Calculations with PBEsol in VASP 6.6.1 search 12 crystals of space group P-3m1 for a volume per atom of 18.601 Å³, within 0.600 Å³. One candidate is calculated at a time. The table below gives the known mean atomic mass of every candidate.

```
candidate   mean atomic mass (u)
Pb3Se2S                      135
Y2O3                          45
Sr2TiCrTe6                   104
NbAl                          60
HfTa2O6                       71
Al3Ag                         47
NiPdSn2                      101
MgCd2O3                       50
CuPd3Sn4                     107
InAg3                        110
SrEuAu2As2                   131
ScIn3O6                       49
```

In crystals of space group P-3m1, the mean atomic mass and the volume per atom mostly rise together, as earlier results show. Those with a higher mean atomic mass thus tend to have a larger volume per atom. This guided the search.

SrEuAu2As2 is calculated first. Its volume per atom comes out as 23.301 Å³. The result is too high. The next crystal, Sr2TiCrTe6, has a lower mean atomic mass of 104 u. It yields 28.919 Å³. Sr2TiCrTe6 does not follow the rule of thumb. Its result lies further from the target. Other factors besides the mean atomic mass play a part. The search continues. As the result lies above the target, the next choice is Y2O3, with a lower mean atomic mass of 45 u. It gives 13.250 Å³. From the last two results, a linear estimate gives a mean atomic mass of about 65 u. The next candidate is NbAl, with 60 u. It gives 16.940 Å³. By a linear estimate, the target lies at a mean atomic mass of about 67 u. The nearest candidate left is HfTa2O6 (71 u). It gives 10.190 Å³. The result for HfTa2O6 moved away from the target. This goes against the rule of thumb. The mean atomic mass is not all that counts. The search continues. Since the result was too low, the search moved to NiPdSn2, a crystal with a higher mean atomic mass of 101 u. Its value was 18.224 Å³. This crystal is therefore the one sought.